Which of 9 crystals that contain oxygen has an effective hole mass of 0.753 mₑ, to within 0.090 mₑ? The effective hole mass is calculated for one candidate after another with EV93 in VASP 6.6.1. All structures come from an earlier relaxation with r2SCAN.

Each candidate's band gap, taken from earlier calculations, appears in the following table.

```
candidate	structure	band gap (eV)
Ca8Bi3AsO2	Amm2	1.064
WSe3O12	R-3	1.331
SeO3	R-3c	1.075
InSb2BrO4	P4/mmm	1.319
CaLa2SiO6	R-3	4.083
Ca4Bi2O	I4/mmm	0.887
Ti2SiGeO8	I-4m2	2.784
Ca4BiAsO	Cmcm	1.105
WSeO6	R-3	1.650
```

In earlier results for crystals that contain oxygen, band gap and effective hole mass mostly rise together: a larger band gap goes with a larger effective hole mass. This guides the choice.

For the first candidate, WSe3O12, the effective hole mass comes out at 2.391 mₑ.

Too high. Next is Ca4Bi2O, whose band gap of 0.887 eV is smaller, with a result of 0.204 mₑ.

From the last two results, a straight line points to a band gap of about 0.998 eV. Closest to that is Ca8Bi3AsO2, with 1.064 eV, which gives 0.245 mₑ.

Too low. Next is InSb2BrO4, whose band gap of 1.319 eV is larger, with a result of 0.812 mₑ.

Here the result is within the tolerance around the target 0.753 mₑ, so this is the crystal sought.